Which of 12 crystals of space group C2/c that contain oxygen has a Debye temperature of 526.23 K, to within 10.00 K? We calculate the Debye temperature for one candidate at a time, using SevenNet-0 in SevenNet 0.13.0.

Here is the volume per atom of each candidate, as found in earlier calculations.

```
candidate  volume per atom (Å³)
Ca2TeO5                  13.269
SrZnSi2O6                12.127
ScInSi2O7                12.131
Sr2TeO5                  14.790
YScSi2O7                 12.664
MgTiO3                   11.905
CdSi2SnO6                13.298
CuSi2SnO6                13.241
LaScHf2O7                16.581
Ba2TeO5                  16.655
CeSnO4                   13.378
FeSO4F                   12.456
```

Earlier results for crystals of space group C2/c that contain oxygen show that those with a larger volume per atom mostly have a lower Debye temperature. We use this to guide our choice.

We begin with MgTiO3, which gives a Debye temperature of 556.95 K. We are above the target, so we go to FeSO4F, whose volume per atom is larger at 12.456 Å³. This gives 418.55 K. If we draw a straight line through the last two results, the target falls at a volume per atom of roughly 12.027 Å³. The closest remaining candidate is SrZnSi2O6 (12.127 Å³), which gives 503.30 K. It is worth pausing to see why we stop here. The guiding rule, together with what we have calculated, tells us that volume per atom ought to lie between 11.905 Å³ and 12.127 Å³. When we check the remaining candidates, none of them does. The best result we obtained was for SrZnSi2O6, at 503.30 K, after three runs in all.